Question: at what shear strain between [11-20] and [1-100] is the band gap of Al2GaB3N6 (P3m1) equal to 3.96 eV, within 0.01 eV? Method: r2SCAN calculations with the unnamed code. Only the settings 0, +1.5, +3 and +4.5 % are available for runs.

The search begins at 0 %, which gives 4.18 eV. The first result, taken at an end of the range, was too high. That leaves settings on one side only, so we go on with +3 %, which yields 4.05 eV. A linear estimate from the last two runs points to about +5.1 %, so we run at +4.5 %, the closest setting, and get 3.96 eV. The result is within the tolerance, so no more runs are needed. The search took three runs.